This entry searches 8 crystals of space group Pm-3m for one with a density of 9.91 g/cm³, within 0.30 g/cm³. Candidates are calculated one by one with r2SCAN in VASP.

For every candidate, the mean atomic mass is already known. It is listed below.

| candidate | mean atomic mass (u) |
|---|---|
| Ti3AgN | 53.10 |
| Cs | 132.91 |
| Bi | 208.98 |
| Ba | 137.33 |
| Sb | 121.76 |
| Os | 190.23 |
| LaB6 | 29.11 |
| Pb | 207.20 |

Earlier results for crystals of space group Pm-3m show that a higher mean atomic mass mostly goes with a higher density. This guides the choice.

1. Run 1 is LaB6. Its density comes out as 4.73 g/cm³.
2. This is too low. The next candidate is Sb, whose mean atomic mass is higher, at 121.76 u. It gives 6.82 g/cm³.
3. Too low. Next is a crystal with a higher mean atomic mass, Cs at 132.91 u. Result: 1.73 g/cm³.
4. For Cs, the value moved the wrong way. The mean atomic mass is not the only factor. The search goes on. To raise the value, Bi (mean atomic mass 208.98 u, so higher) is tried: 10.01 g/cm³.

This is the crystal searched for. The search ends.